# Tuning the density of Ga3InSe4 (P3m1) through the biaxial strain in the (0001) plane

Calculations with SevenNet, using SevenNet-l3i5+D3(BJ), are employed to determine the biaxial strain in the (0001) plane at which the density of Ga3InSe4 (P3m1) equals 5.28 g/cm³ to within 0.01 g/cm³. Calculations are, however, available only at -1.5, -1, -0.5 and 0 %, so the answer must be drawn from these settings alone.

A first calculation at -1 % produces 5.24 g/cm³.

Because stretching a crystal usually lowers its density, a value that is too low indicates which side of the range to explore. The next run, at -1.5 %, yields 5.28 g/cm³. The result lies within the tolerance, so no further runs are needed.